Calculations with PBE in Quantum ESPRESSO 7.5 are used to find which of 13 crystals that contain cobalt reaches a density of 5.122 g/cm³, within 0.200 g/cm³. We go through the candidates one by one.

The mean atomic mass of every candidate is known beforehand and is shown below.

| candidate | structure | mean atomic mass (u) |
|---|---|---|
| Hf2CoPd | Heusler | 131 |
| AlCoO3 | R-3 | 27 |
| MnCoNiPd | Pmmm | 70 |
| HfCo2Si2 | I4/mmm | 71 |
| Co2NiGe | Heusler | 62 |
| CoMo2S4 | C2/m | 54 |
| CrFeCo2P2 | P-62m | 48 |
| CoNi3Si4 | R3 | 43 |
| Co9PdPt2 | P4/mmm | 86 |
| Co5Ir | Amm2 | 81 |
| BaCo2Bi2O | P4/mmm | 115 |
| CoCu | WC type | 61 |
| Co7Ru | Cmm2 | 64 |

We can make use of earlier results for crystals that contain cobalt. In those, the mean atomic mass and the density mostly rise together, so a higher mean atomic mass points to a higher density. We start the search with Hf2CoPd and obtain 12.696 g/cm³. Too high. To bring the value down, we move to a lower mean atomic mass. The next candidate is CoNi3Si4 with 43 u, and it gives 6.388 g/cm³. That is too high, so next we pick a crystal with a lower mean atomic mass: AlCoO3, at 27 u. It gives 5.049 g/cm³. We are now within the tolerance, so this is the crystal the search was meant to find.